The task is to find which of 13 crystals that contain ruthenium has a linear thermal expansion coefficient at 300 K of 13.1 ×10⁻⁶/K, within 0.3 ×10⁻⁶/K. The linear thermal expansion coefficient at 300 K is calculated for one candidate at a time with PBEsol in Quantum ESPRESSO 7.5.

Values of shear modulus for each candidate, from earlier calculations, are listed below.

| candidate | shear modulus (GPa) |
|---|---|
| RuSe2 (Pa-3) | 103.44 |
| NbAlRu2 (Heusler) | 126.09 |
| Al3Ru4Si (Im-3m) | 124.23 |
| RuOsSi2 (P4/mmm) | 129.62 |
| LiIn2Ru (Heusler) | 46.46 |
| Ti3Ru4Si (Im-3m) | 128.01 |
| LaRu3B2 (P6/mmm) | 104.48 |
| IrRu (WC type) | 183.55 |
| ScZrRu2 (P4/mmm) | 81.40 |
| LaRu2Si2 (I4/mmm) | 78.29 |
| Sr2RuH6 (Fm-3m) | 33.41 |
| Al2NiRu (Heusler) | 92.48 |
| TiRu (CsCl type) | 114.84 |

In earlier results for crystals that contain ruthenium, shear modulus and linear thermal expansion coefficient at 300 K mostly change in opposite directions. Candidates are chosen accordingly. LaRu3B2 is calculated first and gives 8.3 ×10⁻⁶/K. Too low. Moving to a lower shear modulus, the next run is LiIn2Ru (shear modulus 46.46 GPa), with a result of 13.3 ×10⁻⁶/K. The crystal therefore matches the target, and no further candidates are needed.